For Ge2SnSe3 (P-3m1), we look for the biaxial strain in the (0001) plane at which the volume per atom comes to 24.09 Å³ within 0.02 Å³. All runs use PBE and are done in GPAW. Runs can be done at -0.5, 0, +0.5 and +1 %, but not at any setting in between or beyond.

A first calculation at 0 % yields 24.23 Å³. So far the value is too high. Since stretching a crystal usually gives it more volume, the next setting to try is -0.5 %, which gives 24.09 Å³. That is close enough to the target of 24.09 Å³, so the search ends after two runs.